### Exercise: setting the density of Sn4Te2SeS (Pm) by changing the biaxial strain in the (001) plane

The goal is to find the biaxial strain in the (001) plane that brings the density of Sn4Te2SeS (Pm) to 5.734 g/cm³, with a tolerance of 0.006 g/cm³. Each run is an r2SCAN calculation in GPAW 26.7.0. Keep in mind that runs exist for -0.8, 0, +0.8 and +1.6 % only.

Our first run is at 0 %. The result is 5.771 g/cm³. We move to +0.8 %, since the value so far is too high and stretching a crystal usually lowers its density. This run gives 5.734 g/cm³. This is within the tolerance, so the search ends here.